### Finding the strain along [110] under uniaxial stress that gives B2AsN (P-4m2) a chosen mean nearest-neighbour distance

I tried to determine the strain along [110] under uniaxial stress at which B2AsN (P-4m2) reaches a mean nearest-neighbour distance of 1.7868 Å, allowing a deviation of 0.0010 Å. All runs were done with revTPSS in VASP. My calculations are limited to the settings -3, -1.5, 0, +1.5 and +3 %.

For a starting point I chose 0 %. This gave 1.7799 Å.

Because stretching a crystal usually moves its atoms apart, and my value was too low, I tried +1.5 % next and obtained 1.7863 Å.

Because this result is within the tolerance of the target, I did not need any further runs.